# Identifying a crystal with the target elastic constant C44 among crystals that contain niobium

The aim is to find, among 12 crystals that contain niobium, a crystal whose elastic constant C44 is within 5.0 GPa of 170.1 GPa. Each candidate is calculated in turn with PET-OMAD-S in UPET.

From earlier calculations, the candidates have the following formation energies.

```
candidate	structure	formation energy (eV/atom)
Hf2NbMoN4	P-6m2	-1.346
ZrNb2Mo3N6	P3m1	-0.932
Nb2SiAs	P6_3/mmc	-0.515
Nb3Al2W3	R32	-0.102
NbAlRh2	P4/mmm	-0.765
TaNb2WP4	R3m	-0.449
Nb3Al	Pm-3n	-0.177
Ta2Nb3As5	R-3m	-0.194
ScNbC2	R-3m	-0.682
HfNb3N4	P-6m2	-1.469
Nb2S5	I4/mmm	-0.465
HfNb3Si2C6	P3m1	0.017
```

The choice uses the trend found earlier for crystals that contain niobium: a higher formation energy mostly comes with a lower elastic constant C44.

We start with Nb3Al2W3, whose elastic constant C44 comes out as 100.5 GPa. This is too low, so a crystal with a lower formation energy follows: ScNbC2 (−0.682 eV/atom), which gives 167.4 GPa. This is the crystal sought, and the search ends.